## Which of the crystals of four elements has the wanted mean nearest-neighbour distance

Among 15 crystals of four elements, one is wanted with a mean nearest-neighbour distance of 2.0193 Å, give or take 0.0300 Å. The mean nearest-neighbour distance comes from PBE calculations in VASP 6.6.1, run for one candidate at a time.

The mean atomic mass of each candidate is already known and listed below.

```
candidate    structure  mean atomic mass (u)
TiTaNbAl9         Fmm2                    47
Al2In3SbAs4        R3m                    82
NbAlMoC          P-6m2                    57
TiNbAlRu         F-43m                    67
Zr2TiVC4          Pmmm                    41
Ni2TeCS2          P2_1                    54
Co2NiRuSi8         R3m                    42
V4AgBiO12          P-1                    40
AlCuRuW           Pmmm                    94
TaNbAg2O6           C2                    59
Cr3FeCo2O8        R-3m                    33
ZnCdTeSe          Pmm2                    96
TiSnPb2O6         Pmm2                    68
Al3GaIn2N6          P1                    39
ScAl2InN4          R3m                    34
```

Earlier results for crystals of four elements show that those with a higher mean atomic mass mostly have a larger mean nearest-neighbour distance, which helps guide the choice. The first candidate is V4AgBiO12, and its mean nearest-neighbour distance comes out as 1.7922 Å. Since the result is below the target, a crystal with a higher mean atomic mass comes next. Ni2TeCS2, at 54 u, gives 2.0250 Å. That matches 2.0193 Å within the tolerance, so this crystal is the one sought, found after two runs.